Which of 13 crystals of two elements has an elastic constant C11 of 111 GPa, within 10 GPa? Candidates are run in turn with PET-OMat-S in UPET.

Table of mean nearest-neighbour distances for all candidates, taken from earlier calculations:

<table>
<tr><th>candidate</th><th>mean nearest-neighbour distance (Å)</th></tr>
<tr><td>CuAg3 (I4/mmm)</td><td>2.849</td></tr>
<tr><td>Al3Co (Cu3Au type)</td><td>2.678</td></tr>
<tr><td>AlFe3 (Fm-3m)</td><td>2.480</td></tr>
<tr><td>Cu3Ag (Cu3Au type)</td><td>2.660</td></tr>
<tr><td>Si5Sn2 (R3m)</td><td>2.438</td></tr>
<tr><td>Cd7Pb (P4/mmm)</td><td>3.192</td></tr>
<tr><td>WC (WC type)</td><td>2.211</td></tr>
<tr><td>Al2Co (CdI2 type)</td><td>2.459</td></tr>
<tr><td>Ni2Mo (I4/mmm)</td><td>2.526</td></tr>
<tr><td>ZrO (rock salt)</td><td>2.302</td></tr>
<tr><td>Si5Sn3 (P-43m)</td><td>2.492</td></tr>
<tr><td>ZrAl3 (I4/mmm)</td><td>2.841</td></tr>
<tr><td>YAu (CsCl type)</td><td>3.121</td></tr>
</table>

Guiding rule, from earlier results for crystals of two elements: the mean nearest-neighbour distance and the elastic constant C11 mostly move in opposite directions, so a larger mean nearest-neighbour distance points to a lower elastic constant C11. The first candidate is ZrO. Its elastic constant C11 comes out as 420 GPa. This is too high, so a crystal with a larger mean nearest-neighbour distance is next: ZrAl3, with 2.841 Å. It gives 192 GPa. A straight line through the two latest points meets the target near a mean nearest-neighbour distance of 3.032 Å, so YAu (3.121 Å) is chosen. Result: 111 GPa. This is the crystal that was looked for, and the search ends.